**On the dependence of the volume per atom of Ti2Nb2CN3 (Cmmm) on strain along [001] under uniaxial stress**

This section determines the strain along [001] under uniaxial stress at which Ti2Nb2CN3 (Cmmm) attains a volume per atom of 10.041 Å³, within 0.004 Å³, using PBEsol calculations carried out in VASP. Calculations are available at -2.25, -1.5, -0.75 and 0 % and at no other settings.

The search opens with a run at -0.75 %, which gives 10.069 Å³. With the current result too high, the next step follows from the fact that stretching a crystal usually gives it more volume. That step is -1.5 %, and its value is 10.040 Å³. With this result inside the tolerance, the search stops here, having taken two runs.